We look for the crystal among 16 crystals of space group Cm whose formation energy is -0.85 eV/atom, within 0.10 eV/atom, and calculate the formation energy of one candidate at a time with SevenNet-0+D3(BJ) in SevenNet. Earlier calculations give the volume per atom of each candidate, as the table below lists.

| candidate | volume per atom (Å³) |
|---|---|
| ZrTa2CdO8 | 13.13 |
| Al2GaTl3TeSe5 | 28.45 |
| LaYSc3BiO9 | 13.19 |
| Sb4Te2Se3S | 27.80 |
| ZrSnPb2O6 | 14.43 |
| Li3PSe3S | 20.93 |
| Ga3AlN4 | 11.21 |
| BiSb3Te6 | 31.90 |
| AlIn2AsN2 | 17.57 |
| In2SiGeO7 | 12.70 |
| Al2SiGeO7 | 10.57 |
| Bi3SbTe6 | 32.99 |
| GaAlAs2 | 22.83 |
| Ga3Tl3TeSe5 | 28.56 |
| Sc2Cd3SnO8 | 14.07 |
| HfTiO4 | 13.35 |

Among crystals of space group Cm, a larger volume per atom mostly goes with a higher formation energy, as earlier results show. The search uses this to pick candidates.

We begin with HfTiO4 and obtain -3.31 eV/atom.

The result falls short of the target. We turn to a crystal with a larger volume per atom, Al2GaTl3TeSe5 with 28.45 Å³, and obtain -0.42 eV/atom.

A straight line through the last two results puts the target at a volume per atom of about 26.20 Å³. Of the candidates left, Sb4Te2Se3S comes nearest with 27.80 Å³, and it gives -0.26 eV/atom.

The result for Sb4Te2Se3S moves away from the target, against the rule of thumb, so the volume per atom is not all that matters. The search goes on. Since the value is too high, the search moves to GaAlAs2, whose volume per atom is smaller at 22.83 Å³. Its result is -0.38 eV/atom.

That is too high, so the next candidate has a smaller volume per atom: Li3PSe3S, at 20.93 Å³. It gives -0.83 eV/atom.

This meets the target of -0.85 eV/atom, so this crystal is the one sought.